Biaxial strain in the (0001) plane as a control on the band gap of ZnSnO3 (R3c)

The aim here is to find the biaxial strain in the (0001) plane at which ZnSnO3 (R3c) attains a band gap of 0.83 eV, to within 0.01 eV. The band gap is computed with PBE in VASP. No settings other than 0, +1, +2 and +3 % were considered in the runs.

The first run, at 0 %, gives 1.05 eV. A value that is too high at the very end of the range leaves only one direction open. The search accordingly moves to +2 %, where the result is 0.92 eV. The last two runs, joined by a straight line, point to roughly +3.4 %. At +3 %, the closest setting available, the value is 0.83 eV. The value falls within the tolerance, and the search stops here, having used three runs.

All runs mentioned in this section appear in the table below, listed chronologically.

| strain (%) | band gap (eV) |
|---|---|
| 0 | 1.05 |
| 2 | 0.92 |
| 3 | 0.83 |